### Matching a target substitution energy within a set of point defects in crystals that contain gallium

Target: a substitution energy of 0.7 eV, within 0.1 eV, among 13 point defects in crystals that contain gallium. Each candidate is calculated in turn with MACE-MPA-0 in MACE. Values of distance to the site's neighbours from earlier calculations are given for each candidate in the table below.

| candidate | crystal structure | defect | mean distance to neighbours (Å) |
|---|---|---|---|
| Ga2CuSiN4 | P-6m2 | B-doped, cell of 32 atoms | 2.0277 |
| AlGa3Sb2As2 | P-4m2 | Zn-doped, cell of 32 atoms | 2.6336 |
| YScGaN3 | P3m1 | S-doped, −3% biaxial strain in the (0001) plane, cell of 24 atoms | 2.4356 |
| Sc3GaN4 | R-3m | Ge-doped, cell of 32 atoms | 2.1152 |
| GaPt6Bi | P4/mmm | Ge-doped, cell of 32 atoms | 2.8030 |
| Ga2TeS2 | I4_1md | Pb-doped, cell of 30 atoms | 2.8422 |
| Al3GaIn2N6 | Cm | Sn-doped, cell of 36 atoms | 2.0821 |
| Al2GaN3 | C222 | S-doped, cell of 24 atoms | 2.2536 |
| Ga4InCu3O8 | Pmm2 | Zn-doped, cell of 32 atoms | 2.1116 |
| AlGaBi2 | Cm | Sb-doped, cell of 24 atoms | 2.7086 |
| GaB5As6 | Cm | Ge-doped, cell of 36 atoms | 2.1221 |
| Ga2In4As5P | P3m1 | Si-doped, cell of 36 atoms | 2.5611 |
| AlGa | R-3m | In-doped, cell of 32 atoms | 2.9974 |

Among point defects in crystals that contain gallium, a larger distance to the site's neighbours has mostly gone with a lower substitution energy in earlier results. The choice is guided by this.

The search starts with Zn-doped Ga4InCu3O8, for which a substitution energy of 1.2 eV is obtained. The result is too high, so a crystal with a larger distance to the site's neighbours is taken next: Ge-doped GaB5As6, with 2.1221 Å. It gives 0.8 eV. This crystal is the one sought, and the search ends.